Target density for CoNi2RuGe4 (Pm): search over biaxial strain in the (001) plane

At which biaxial strain in the (001) plane does the density of CoNi2RuGe4 (Pm) reach 8.078 g/cm³, within 0.020 g/cm³? Calculations with MACE-MPA-0 in MACE 0.3.16 answer this. Only the settings -1.5, 0, +1.5 and +3 % are available for runs.

At 0 %, the first calculation gives 8.387 g/cm³. With the value too high, the search moves toward +1.5 % because stretching a crystal usually lowers its density. That run gives 8.230 g/cm³. The linear estimate from the last two runs is about +3.0 %. The next run uses the nearest available setting, +3 %, and gives 8.076 g/cm³. This is within the tolerance, so the search ends.